We look for the share of Hg replaced by Cd at which HgS (zinc blende) has a mean nearest-neighbour distance of 2.533 Å, within 0.001 Å, using Stillinger-Weber in LAMMPS. Only the settings 0, 25, 50, 75 and 100 % are available for runs.

We start at 0 % and obtain 2.537 Å. Starting from an extreme setting gave a value that is too high. That leaves settings on one side only, and the next run, with 25 %, gives 2.531 Å. There is no setting that works here. The target of 2.533 Å falls between the results for 0 % and 25 %, two neighbouring settings, and both miss it by more than the tolerance. 25 % is nearer, at 2.531 Å. A straight-line estimate gives about 17 %.